Picking a crystal from crystals that contain silicon to match a set band gap

I want to find, among 10 crystals that contain silicon, one with a band gap of 4.03 eV within 0.20 eV. Each candidate is calculated separately with PBEsol in Quantum ESPRESSO 7.5. I took the crystal structures from earlier relaxations with PBE. I use the known mean atomic mass of the candidates, given in the following table.

```
candidate	structure	mean atomic mass (u)
SiO2	I-4	20.0
SiGeO4	Cc	27.5
ZrSiC2	R3m	35.8
ZrHfCo4Si4	C2/m	61.8
WSiC2	Pm	59.0
NbSiC2	Cm	36.3
CoCu2SiTe4	I-42m	90.6
SiGe	R-3m	50.4
ZrSiO4	I4_1/a	30.6
SiGe3O8	C2	31.2
```

Earlier results for crystals that contain silicon show that those with a higher mean atomic mass mostly have a smaller band gap. I use this to choose the next candidate.

1. First I calculate NbSiC2: 0.00 eV.
2. To bring the value up I need a lower mean atomic mass, so I calculate SiO2 (20.0 u) and find 5.67 eV.
3. Linear estimate: a mean atomic mass of about 24.7 u. Among the remaining crystals SiGeO4 is closest, with 27.5 u, and I find 4.11 eV.

The result is within the tolerance, so this is the crystal I wanted.